**Looking for a target ionisation energy among films that contain oxygen**

We are looking for a crystal among 13 films that contain oxygen with an ionisation energy of 6.74 eV, give or take 0.10 eV. Each candidate is calculated in turn with LDA in CP2K. We relaxed the structures with HSE06 first and then ran the calculations on them.

For each candidate, the band gap is already known from earlier calculations:

| candidate | crystal structure | film | band gap (eV) |
|---|---|---|---|
| Y2ZnNiO6(11-20) | R-3 | 5.4 Å | 0.4 |
| InBiO3(11-20) | R3c | 11.7 Å | 2.4 |
| Zn2GaNO2(100) | Cmc2_1 | 4.8 Å | 1.7 |
| Bi2SO2(100) | Pnnm | 5.7 Å | 1.2 |
| ZnAlNO(100) | Pca2_1 | 13.7 Å | 1.7 |
| Mg2ZnCdO4(11-20) | P3m1 | 8.3 Å | 1.4 |
| SnPb3O6(11-20) | R-3 | 5.9 Å | 1.4 |
| ScVO4(001) | I4_1/a | 13.2 Å | 2.4 |
| SnO2(110) | Pbcn | 3.7 Å | 1.5 |
| Bi2SeO6(110) | Ccce | 5.3 Å | 3.0 |
| LaBiO4(001) | C2/c | 10.3 Å | 0.7 |
| MgVO3(010) | Cmcm | 10.1 Å | 0.6 |
| MgNiO3(0001) | R-3 | 4.5 Å | 1.3 |

In earlier results for films that contain oxygen, the crystals with a higher ionisation energy were mostly the ones with a larger band gap, so we use the band gap to guide the search.

First up is MgNiO3(0001), with an ionisation energy of 4.48 eV.

To bring the value up, we choose a crystal with a larger band gap, namely Bi2SeO6(110) (3.0 eV). The result is 6.70 eV.

So this crystal matches within the tolerance, and the search stops here.